To find the pressure at which Nb3Co2NiRu6 (Pmm2) has a mean nearest-neighbour distance of 2.646 Å (within 0.002 Å), I did a series of PET-OMat-S runs with UPET. The set-up only allows runs at 0, 4, 8 and 12 GPa, so I can't check any intermediate values.

At 12 GPa, the starting point, the result was 2.634 Å. So far the value had come out too low. As pressure usually brings the atoms closer together, the sensible next step was 8 GPa, and that run gave 2.646 Å. That falls within the tolerance, so no further runs were needed.